## Search of crystals that contain ruthenium for a crystal of given formation energy

Which of 14 crystals that contain ruthenium has a formation energy of -1.105 eV/atom, within 0.060 eV/atom? I calculate the formation energy one candidate at a time with PBE in the unnamed plane-wave code. The table below lists the mean nearest-neighbour distance of every candidate, taken from earlier calculations.

| candidate | structure | mean nearest-neighbour distance (Å) |
|---|---|---|
| Rb2RuF6 | P-3m1 | 2.19 |
| Sc2Cu3Ru3C2 | P-4m2 | 2.16 |
| PdPtRu3Si5 | P4mm | 2.57 |
| Ti2NbRu4W | Pmmm | 2.66 |
| NiPt2Ru | P4/mmm | 2.65 |
| TaAlRu2 | P4/mmm | 2.67 |
| PdIrRu2Si2 | P-6m2 | 2.51 |
| Co3RuSi3Ge | R3 | 2.35 |
| Mn2Ru3 | Immm | 2.61 |
| CoRuSiGe | P2_1 | 2.36 |
| Na2CoRuO4 | C2/m | 2.13 |
| Cu5Ru2 | R-3m | 2.59 |
| Co5Ru3Si8 | Cm | 2.34 |
| SrRu2PbO6 | P4mm | 2.15 |

Within crystals that contain ruthenium, earlier results link a larger mean nearest-neighbour distance to a higher formation energy in most cases. I let this steer the search. First, PdPtRu3Si5: -0.451 eV/atom. Above the target, so the next candidate should have a smaller mean nearest-neighbour distance. CoRuSiGe, at 2.36 Å, gives -0.371 eV/atom. For CoRuSiGe, the value went the wrong way, which shows that the mean nearest-neighbour distance is only part of the picture. Since the value is above the target, a crystal with a smaller mean nearest-neighbour distance comes next. Na2CoRuO4, whose mean nearest-neighbour distance is 2.13 Å, yields -1.147 eV/atom. That puts it within the tolerance of the target, so this is the crystal sought, found after three runs.